### Locating a target Debye temperature among crystals of space group Pbam

Calculations with MACE-MPA-0 in MACE 0.3.16 are made for one candidate at a time, to find which of 8 crystals of space group Pbam has a Debye temperature of 307.9 K within 10.0 K. The table below lists the mean nearest-neighbour distance of the candidates as known from earlier calculations.

```
candidate,mean nearest-neighbour distance (Å)
Ca2GeO4,2.056
Ca2SnO4,2.183
Zn2SiO4,1.875
Nb2Se5,2.472
Cd2SnO4,2.162
Ba2SnO4,2.289
Ca2PbO4,2.253
Al2Ga2Bi2S9,2.353
```

Earlier results for crystals of space group Pbam indicate that a larger mean nearest-neighbour distance mostly comes with a lower Debye temperature, and the candidates are chosen with this in mind.

As the first candidate, Ca2GeO4 is calculated, and its Debye temperature comes out as 579.3 K. This is too high, so a crystal with a larger mean nearest-neighbour distance is taken next: Al2Ga2Bi2S9, with 2.353 Å. It gives 260.9 K. The last two results, joined by a straight line, suggest a mean nearest-neighbour distance of about 2.309 Å. Among those left, Ba2SnO4 (2.289 Å) is closest, and it gives 307.8 K. The crystal sought is thus found after three runs.